Which of 9 crystals of space group R-3 has a minimum direct gap of 4.185 eV, within 0.100 eV? Candidates are calculated one by one, using r2SCAN in GPAW 26.7.0. Structural relaxation was carried out separately, with PBEsol, prior to these calculations. The following table gives the known mean atomic mass for every candidate.

```
candidate  mean atomic mass (u)
ZrAg2WO6                   58.7
CaZnC2O6                   22.5
LiAsF6                     24.5
MgTiBi2O6                  58.6
Sr2LaTaO6                  59.1
Sr2TaAlO6                  47.9
Al2O3                      20.4
Na2MoSnO6                  35.7
ZnPtF6                     46.8
```

In crystals of space group R-3, earlier calculations show the minimum direct gap tending to be smaller when the mean atomic mass is higher. Candidates are chosen with this in mind.

We began with MgTiBi2O6, which gives 2.944 eV.

Next comes Sr2TaAlO6, chosen for its lower mean atomic mass of 47.9 u because the last result was too low, and it yields 4.177 eV.

That identifies the crystal sought. The search is complete after two runs.